Target: volume per atom of SiSn (zinc blende) equal to 26.93 Å³, tolerance 0.10 Å³. Variable: biaxial strain in the (111) plane. Method: PBE+D3. Program: CP2K 2026.2. Runs are available only at the following settings: -4.5, -3, -1.5 and 0 %.

Run 1, at 0 %: 27.98 Å³. As stretching a crystal usually gives it more volume, a value that is too high indicates on which side to continue. The next run uses −3 % and yields 26.65 Å³. The target is bracketed by −3 % and 0 %. Run at −1.5 %, in between: 27.30 Å³. Between −3 % and −1.5 %, two neighbouring settings, the computed value passes through the target of 26.93 Å³. Neither run lies within the tolerance, however. The nearest value, 26.65 Å³, belongs to −3 %. A linear fit through both results reaches the target at about −2.4 %.